Search among crystals of space group R3m for a given minimum optical phonon frequency

Which of 12 crystals of space group R3m has a minimum optical phonon frequency within 2.0 cm⁻¹ of 41.0 cm⁻¹? Candidates are calculated one by one with PBE in the unnamed code. Earlier calculations give the volume per atom for every candidate, as shown in the following table.

| candidate | volume per atom (Å³) |
|---|---|
| KBrO3 | 18.738 |
| Si7SnC8 | 11.184 |
| Zr4SeS7 | 24.355 |
| ZnAlTlO4 | 12.197 |
| HfGe2Sn | 29.500 |
| InBSb2 | 26.754 |
| TiTa2NbC4 | 10.985 |
| Ti4SeS7 | 20.160 |
| Al2B2Sb3As | 22.830 |
| Hf4SeS7 | 23.796 |
| GaIn4Sb5 | 35.234 |
| ZnPbTe2 | 37.881 |

The candidates are crystals of space group R3m. For such crystals of space group R3m, earlier results link a larger volume per atom with a lower minimum optical phonon frequency in most cases. The choice relies on this link. Starting with GaIn4Sb5, the result is 25.2 cm⁻¹. To bring the value up, HfGe2Sn is calculated next, with a smaller volume per atom of 29.500 Å³. It yields 20.7 cm⁻¹. The result for HfGe2Sn moved away from the target, against the rule of thumb, so volume per atom alone does not decide the outcome. The search continues. To bring the value up, Al2B2Sb3As is calculated next, with a smaller volume per atom of 22.830 Å³. It yields 41.5 cm⁻¹. The value falls inside the tolerance. This is the crystal the search was for.